Selecting from crystals that contain gallium by minimum direct gap

The aim is to find, among 10 crystals that contain gallium, a crystal whose minimum direct gap is 1.252 eV to within 0.080 eV. The minimum direct gap was computed with WC in SIESTA, one candidate at a time. We did not relax the structures again. They had already been relaxed with PBEsol.

The mean atomic mass of every candidate is known in advance and is listed below.

\begin{tabular}{lrr}
\hline
candidate & structure & mean atomic mass (u) \\
\hline
CaGa2As2 & P2\_1/c & 65.87 \\
Al2Ga2SbAs3 & Fmm2 & 67.49 \\
GaAl3N4 & Pm & 25.84 \\
Ga2CdGeN4 & I-4 & 47.56 \\
GaAlN2 & R-3m & 31.18 \\
SrGa2As2 & P2\_1/c & 75.38 \\
Y2GaN3 & P3m1 & 48.26 \\
ScGaN2 & R-3m & 35.67 \\
GaCuTe2 & I-42d & 97.12 \\
BaGa2As2 & P2\_1/c & 85.32 \\
\hline
\end{tabular}

The choice is guided by earlier results for crystals that contain gallium: those with a higher mean atomic mass mostly have a smaller minimum direct gap.

We started with Al2Ga2SbAs3, which gives 0.753 eV.

Too low a value calls for a lower mean atomic mass. The next candidate is Y2GaN3, at 48.26 u, and it gives 1.425 eV.

Too high a value calls for a higher mean atomic mass. The next candidate is CaGa2As2, at 65.87 u, and it gives 1.196 eV.

This crystal is the one we were looking for, and the search ends here.